Which of 13 films with (11-20) faces that contain chlorine has a minimum direct gap of 4.31 eV, within 0.10 eV? We calculate the minimum direct gap of one candidate at a time with PBE in VASP.

Each candidate's mean nearest-neighbour distance comes from earlier calculations and appears in the table below.

\begin{tabular}{lrrr}
\hline
candidate & crystal structure & film & mean nearest-neighbour distance (Å) \\
\hline
Sn2SbCl(11-20) & R-3m & 4.5 Å & 2.8277 \\
KNaCl2(11-20) & R-3m & 6.4 Å & 2.8627 \\
CsNaCl2(11-20) & R-3m & 11.1 Å & 2.9339 \\
RbLaCl4(11-20) & R-3m & 7.6 Å & 2.8788 \\
LiYNCl(11-20) & R3m & 3.5 Å & 2.1306 \\
K5BrCl4(11-20) & R-3m & 9.1 Å & 3.0980 \\
Sr2IBrCl2(11-20) & R3m & 7.2 Å & 2.9461 \\
AlCuNCl(11-20) & P3m1 & 8.1 Å & 1.9833 \\
LiCuCl2(11-20) & P3m1 & 7.8 Å & 2.2828 \\
CsRbICl(11-20) & R3m & 7.7 Å & 3.4218 \\
CuAgCl2(11-20) & P3m1 & 5.9 Å & 2.3263 \\
K4NaCl5(11-20) & R-3m & 8.8 Å & 2.9759 \\
CuCl(11-20) & wurtzite & 5.7 Å & 2.2402 \\
\hline
\end{tabular}

Earlier results for films with (11-20) faces that contain chlorine show that those with a larger mean nearest-neighbour distance mostly have a larger minimum direct gap as well. This trend guides the choice of candidates.

First up is CuCl(11-20), yielding 2.17 eV. To raise the value, we try K4NaCl5(11-20), with a mean nearest-neighbour distance of 2.9759 Å, which is larger. It returns 4.33 eV. The result meets the target of 4.31 eV, so this crystal is the answer.